The task: find, among 12 films with (010) faces, a crystal whose ionisation energy equals 7.205 eV to within 0.100 eV. PBEsol calculations in VASP handle one candidate at a time. The table below lists the band gap for each candidate, taken from earlier calculations.

```
candidate         crystal structure    film  band gap (eV)
HfGeN2O(010)                     Cc  12.3 Å           1.90
Si2GeSnC2(010)                   Cm   6.9 Å           0.23
LiC(010)                       Immm  16.9 Å           2.62
HfTiO4(010)                      Pc   5.3 Å           3.80
GaIn4AsP4(010)                   Cm   8.2 Å           1.18
NbAlO4(010)                    Pnc2  11.5 Å           2.97
In6Sb2AsP3(010)                  Cm  19.5 Å           0.33
Al2GaAsP2(010)                 Imm2   3.9 Å           1.85
Al3Ga2AsP4(010)                  Cm   5.8 Å           0.34
AlAuAsBr(010)                    Cc  18.2 Å           1.65
Ga2In3As2P3(010)               Imm2   8.2 Å           0.84
NaLiY2Se4(010)                 C2/m   4.1 Å           2.73
```

Earlier results on films with (010) faces guide the search. In that group, crystals whose band gap is larger mostly have a higher ionisation energy. We start with GaIn4AsP4(010), which gives 5.190 eV. That is too low, so we take a crystal with a larger band gap: HfTiO4(010), with 3.80 eV. It gives 8.014 eV. A straight line through the last two results places the target at a band gap of about 3.05 eV. Among the remaining candidates, NbAlO4(010) comes nearest, with 2.97 eV, and gives 7.272 eV. With this the target 7.205 eV is reached, and this crystal is our answer. The search uses three runs.